For ZnSiN2 (P3m1) I wanted the thickness of a film with (11-20) faces at which the band gap reaches 0.992 eV, within 0.010 eV. I searched for it with PBEsol calculations in SIESTA. The structures used here had already been relaxed with PBE. Runs can be done at 4.6, 7.7, 10.7 and 13.8 Å and at no other setting.

At 4.6 Å, the first run gave 1.187 eV. My first run used a setting at one end of the available range, and its value was already too high. That left only the settings on one side, so I ran 7.7 Å next, which gave 1.116 eV.

The value moved the right way, not far enough. At 10.7 Å, further on, I got 0.991 eV. Since this lies within the tolerance, no further runs were needed. The search took three runs in total.